The goal is to find, among 9 crystals of space group I4/mmm that contain hydrogen, one with a density of 11.72 g/cm³ to within 0.20 g/cm³. We compute the density candidate by candidate, using PBEsol in SIESTA.

What we have to start with is the mean atomic mass of each one:

```
candidate  mean atomic mass (u)
K2CaH4                       17
HfH2                         60
Na4LiH5                      10
K2ZnH4                       21
TiH2                         17
Ca2ZnH6                      17
ZrH2                         31
Ca2HgH6                      32
Ca2CdH6                      22
```

Going by earlier results for crystals of space group I4/mmm that contain hydrogen, those whose mean atomic mass is higher mostly have a density that is higher. That steers the next pick.

Starting with K2CaH4, we get a density of 1.52 g/cm³. Below the target. Next is HfH2, whose mean atomic mass is higher at 60 u, giving 11.75 g/cm³. So the search is over, since this crystal is the one being looked for.